Here is our question. At which biaxial strain in the (100) plane does the mean nearest-neighbour distance of TiTaVSi6 (P2) reach 2.560 Å, within 0.003 Å? We answer it with PBEsol calculations in GPAW 26.7.0. Keep in mind that only a few settings are available. They are -1, 0, +1 and +2 %.

At 0 %, the first calculation yields 2.515 Å. The current value is too low. Here the physics helps, since stretching a crystal usually moves its atoms apart. The next setting is therefore +1 %. It gives 2.536 Å. The last two runs define a straight line. That line hits the target near +2.1 %. We run at +2 %, the nearest setting, and obtain 2.558 Å. We have hit the target within the tolerance. The search is over.